Finding a target volume per atom among crystals that contain zirconium

Starting from 11 crystals that contain zirconium, candidates were calculated one by one with PBEsol in VASP 6.6.1 to find one with a volume per atom of 11.703 Å³, within 0.300 Å³.

Known values of mean atomic mass for the candidates are listed below.

<table>
<tr><th>candidate</th><th>structure</th><th>mean atomic mass (u)</th></tr>
<tr><td>ZrNiSi2Ge2</td><td>C2</td><td>58.6</td></tr>
<tr><td>BaCaZr2O6</td><td>Imm2</td><td>45.6</td></tr>
<tr><td>Zr2TiMoN4</td><td>P3m1</td><td>47.8</td></tr>
<tr><td>ZrRuPb2O6</td><td>R3m</td><td>70.3</td></tr>
<tr><td>ZrHfN2</td><td>P3m1</td><td>74.4</td></tr>
<tr><td>ZrZnO3</td><td>R3c</td><td>40.9</td></tr>
<tr><td>ZrTlCuN2</td><td>P-4m2</td><td>77.4</td></tr>
<tr><td>Zr2SiGeO8</td><td>Pmm2</td><td>34.3</td></tr>
<tr><td>Zr3Hf3O2</td><td>P321</td><td>105.1</td></tr>
<tr><td>Zr4Co7Ge6</td><td>Im-3m</td><td>71.4</td></tr>
<tr><td>Zr7HfS4</td><td>Cm</td><td>78.8</td></tr>
</table>

Among crystals that contain zirconium, a higher mean atomic mass mostly went with a larger volume per atom in earlier results, and the search made use of this.

The search began with Zr2SiGeO8, whose volume per atom came out as 10.360 Å³. The value fell short of the target, so the search moved to a higher mean atomic mass, taking BaCaZr2O6 (45.6 u). It gave 13.830 Å³. The straight line through the two latest results met the target at a mean atomic mass of about 38.7 u, and ZrZnO3, at 40.9 u, was the nearest candidate left. It gave 11.613 Å³. The value was within the tolerance, so this crystal was taken as the result of the search.